### Screening films with (001) faces that contain oxygen for a chosen ionisation energy

Goal: among 11 films with (001) faces that contain oxygen, a crystal with an ionisation energy of 5.28 eV (within 0.09 eV). Each candidate was run singly with PBE in Quantum ESPRESSO 7.5. Earlier calculations had given the mean nearest-neighbour distance for every candidate. These values are listed below.

```
candidate,crystal structure,film,mean nearest-neighbour distance (Å)
GaBiO3(001),C2/m,13.8 Å,2.0495
HfTiO4(001),P2/c,5.1 Å,1.9250
HfO2(001),rutile,8.1 Å,2.0105
LaAsO3(001),P2_1/m,6.1 Å,1.9434
LiInO2(001),I4_1/amd,9.5 Å,2.1767
Ga2O3(001),C2/m,22.9 Å,1.8788
ZnO(001),rock salt,10.8 Å,2.1540
LiAlO2(001),P4_12_12,7.9 Å,1.7670
GeO2(001),Pbcn,7.3 Å,1.7992
SrMoO4(001),I4_1/a,6.1 Å,1.9037
SiO2(001),–,"9 Å, O at the surface",1.5960
```

Earlier results for films with (001) faces that contain oxygen showed that those with a larger mean nearest-neighbour distance mostly had a lower ionisation energy. This guided the choice of candidates.

The search began with HfTiO4(001). Result: 6.10 eV. Since the value was too high, the next candidate needed a larger mean nearest-neighbour distance. GaBiO3(001), at 2.0495 Å, was run and gave 5.11 eV. From a straight line through the last two points, the target lay at a mean nearest-neighbour distance of about 2.0281 Å. HfO2(001), at 2.0105 Å, was the closest match left, and it gave 5.21 eV. Its result lay within the tolerance, so this was the crystal looked for. The search ended after three runs.